The target was a formation energy of -1.58 eV/atom, within 0.04 eV/atom. The candidates were 8 crystals of space group P-6. I calculated one at a time, with rev-vdW-DF2 in CP2K 2026.2.

The table lists the volume per atom of every candidate. These values come from earlier calculations.

```
candidate  volume per atom (Å³)
TaRuN2                    11.12
Pt6Si2Ge                  15.15
Ge3Sn3N8                  14.69
TaWN2                     11.08
TaNbN2                    11.40
TaVN2                     10.34
Si3Ge3N8                  11.60
TiTaN2                    10.91
```

Earlier results for crystals of space group P-6 show that those with a larger volume per atom mostly have a higher formation energy. I used that to pick the next candidate.

1. First up was Si3Ge3N8. The result was -0.60 eV/atom.
2. That is too high, so I picked a crystal with a smaller volume per atom: TiTaN2, at 10.91 Å³. It gave -1.59 eV/atom.

This one fits, so I stopped here.